Among 13 films that contain silver, the aim is to find a crystal with a work function of 4.94 eV, within 0.03 eV. Each candidate is calculated in turn, using PBEsol in VASP.

Each candidate's mean nearest-neighbour distance has been calculated before, and the table below summarizes these results.

| candidate | crystal structure | film | mean nearest-neighbour distance (Å) |
|---|---|---|---|
| AlAgAu(11-20) | R3m | 4.4 Å | 2.55 |
| YAgSb2(100) | P4/nmm | 6.4 Å | 2.92 |
| CuAg2Sn(010) | P2_1/m | 9.1 Å | 2.71 |
| Sc2AgAuGe2(10-10) | – | 8 Å, Au at the surface | 2.65 |
| AgAu(11-20) | WC type | 5.7 Å | 2.73 |
| Hf2Ag(001) | I4/mmm | 11.8 Å | 2.95 |
| AgRu3(110) | P4/mmm | 3.8 Å | 2.54 |
| CoAg2Sn(110) | F-43m | 4.5 Å | 2.62 |
| AgAu3Pd2(010) | C2/m | 12.8 Å | 2.77 |
| AgAuSn(100) | I4mm | 9.2 Å | 2.80 |
| Ag3Sb(100) | Pmmn | 12.0 Å | 2.91 |
| NiAg(110) | – | 8 Å, Ag at the surface | 2.56 |
| CdAg(110) | CsCl type | 11.7 Å | 2.86 |

Since, among films that contain silver, the work function has mostly been smaller where the mean nearest-neighbour distance is larger, the workflow takes this into account when choosing the next candidate.

1. The search starts with Sc2AgAuGe2(10-10), and the calculation gives 4.08 eV.
2. The result falls short of the target, so the search moves to AgRu3(110), whose mean nearest-neighbour distance of 2.54 Å is smaller. It gives 4.94 eV.

With this value the crystal meets the requirement, and no further candidates need to be calculated.